Setting the pressure to match a wanted lattice parameter a for CdO (rock salt)

Goal of this workflow: a lattice parameter a of 4.7024 Å (within 0.0040 Å) for CdO (rock salt), reached by adjusting the pressure. Each run is an r2SCAN calculation in VASP 6.6.1. The set of settings that can be run is fixed to 0, 2, 4, 6 and 8 GPa.

Our first setting is 0 GPa, which gives 4.7245 Å. The result so far is too high. Since pressure usually shortens the lattice parameters, the next run moves to 2 GPa, which gives 4.7040 Å. Since the value is within the tolerance, the workflow stops at this point.